Search of zinc-doped crystals that contain magnesium for a wanted change in volume per atom

Among 15 zinc-doped crystals that contain magnesium, which one reaches a change in volume per atom of −1.7 %, within 0.1 %? Candidates are calculated one by one with r2SCAN in VASP. Based on earlier calculations, the candidates have the following distance to the site's neighbours:

| candidate | crystal structure | defect | mean distance to neighbours (Å) |
|---|---|---|---|
| CaMg3 | Fm-3m | Zn-doped, cell of 32 atoms | 3.13 |
| Mg2Cd4TeSe5 | P3m1 | Zn-doped, cell of 48 atoms | 2.57 |
| LiMgPtSn | F-43m | Zn-doped, cell of 32 atoms | 2.70 |
| RbMgBO3 | P6_3/mmc | Zn-doped, cell of 36 atoms | 1.84 |
| MgCr2O4 | I4_1/amd | Zn-doped, cell of 28 atoms | 1.96 |
| MgSiO3 | C2/c | Zn-doped, cell of 40 atoms | 2.11 |
| MgAu | CsCl type | Zn-doped, cell of 32 atoms | 2.86 |
| LaMgNi4 | F-43m | Zn-doped, cell of 24 atoms | 2.95 |
| MgMn | CsCl type | Zn-doped, cell of 32 atoms | 2.80 |
| Li4Mg3Cd | R-3m | Zn-doped, cell of 32 atoms | 2.80 |
| MgCu4Sn | F-43m | Zn-doped, cell of 24 atoms | 2.87 |
| MgMnO3 | R-3 | Zn-doped, cell of 40 atoms | 2.12 |
| Mg2Sn3O8 | P6_3mc | Zn-doped, cell of 26 atoms | 2.03 |
| MgSiN2 | R-3m | Zn-doped, cell of 28 atoms | 2.16 |
| Mg2AlAgS4 | I-42m | Zn-doped, cell of 40 atoms | 2.36 |

Going by earlier results for zinc-doped crystals that contain magnesium, those with a larger distance to the site's neighbours mostly have a smaller change in volume per atom. This guides which one to try.

I began with Zn-doped MgAu and got a change in volume per atom of 0.0 %. With the last result too high, Zn-doped CaMg3 follows (distance to the site's neighbours 3.13 Å, which is larger), and it gives −1.7 %. Close enough: this is the crystal that was wanted.